This work finds, by PET-OMat-S calculations with UPET 0.3.1, the share of Ge replaced by Si for which the volume per atom of Ge3N4 (I-43d) equals 10.7 Å³ to within 0.1 Å³. Runs are available at 0, 16.7, 50, 83.3 and 100 % and at no intermediate values.

A first calculation at 16.7 % returns 11.3 Å³.

The value exceeds the target. Since a single run gives no direction, we try 83.3 % next, obtaining 10.1 Å³.

Linear estimation from the last two points suggests about 50 %, so 50 % is run next, yielding 10.7 Å³.

Since this matches the target of 10.7 Å³ within the tolerance, no further runs are needed.